Using LDA in GPAW, the density is calculated for one candidate after another, in order to find which of 12 crystals that contain nickel reaches 7.1 g/cm³ within 0.2 g/cm³. The mean atomic mass is known for every candidate and is given in the following table.

\begin{tabular}{lrr}
\hline
candidate & structure & mean atomic mass (u) \\
\hline
ZrNi2Sn & Heusler & 81.8 \\
Ni3SeS & R3 & 57.4 \\
ZrHfNi4Si4 & Cmmm & 61.7 \\
Al2CoNi & P4/mmm & 42.9 \\
NiCu9Pt2 & P4/mmm & 85.1 \\
NiIr2Si6 & Immm & 68.0 \\
Hf2Ni2GeSn & P-4m2 & 111.0 \\
MnNi6Sn & P4/mmm & 65.7 \\
NiO2 & R-3m & 30.2 \\
CoNiSiSn & P4mm & 66.1 \\
CoNiB2 & P4/mmm & 34.8 \\
Al3NiCu2 & P-3m1 & 44.5 \\
\hline
\end{tabular}

Earlier results for crystals that contain nickel show that those with a higher mean atomic mass mostly have a higher density. This guides the choice of candidates.

The search begins with Al3NiCu2. Its density is calculated to be 6.1 g/cm³. As the value falls short of the target, the next candidate should have a higher mean atomic mass. This is ZrHfNi4Si4, at 61.7 u, which gives 7.9 g/cm³. The last two results, joined by a straight line, point to a mean atomic mass of about 54.1 u. The nearest candidate left is Ni3SeS (57.4 u), which gives 7.2 g/cm³. This crystal therefore satisfies the condition, and the search ends after three runs.